Using SIESTA at the vdW-DF-cx level, we looked for a crystal among 16 crystals that contain cadmium whose effective hole mass is 0.28 mₑ, within 0.02 mₑ, one calculation at a time. From earlier calculations, the candidates have the following band gaps:

```
candidate            band gap (eV)
Zn3Cd3Te2Se2S2 (Pm)            0.6
ZnCdAs4 (F222)                 0.4
Mg3Zn2CdS6 (Pm)                2.2
Mg2ZnCdSe4 (Cm)                1.5
Cd4P6ICl (C2)                  1.1
ZnCdSeS (R3m)                  1.2
ZnCd3Te2Se2 (Amm2)             0.5
Zn3Cd3Te2Se2S2 (Pc)            0.8
MgZn2CdO4 (Amm2)               0.8
Mg2Cd3Hg3Te8 (P222)            0.6
Mg2Cd3Hg3S8 (P222)             1.0
Cd2TeSe (Cm)                   0.6
Mg2ZnCdO4 (P3m1)               0.8
Mg2Cd3Hg3Se8 (P222)            0.5
CdGeP2 (I-42d)                 0.6
Cd4TeSe3 (Cm)                  0.5
```

Going by earlier results for crystals that contain cadmium, candidates with a larger band gap should mostly have a larger effective hole mass, so the choice is made on that basis.

Starting with Cd2TeSe, we obtain 0.18 mₑ. That is too low, so next is a crystal with a larger band gap: Zn3Cd3Te2Se2S2 (Pc), at 0.8 eV. It gives 0.21 mₑ. A straight line through the last two results puts the target at a band gap of about 1.3 eV. Of those left, ZnCdSeS comes nearest (1.2 eV), and it gives 0.26 mₑ. ZnCdSeS meets the target with 0.26 mₑ, after three runs.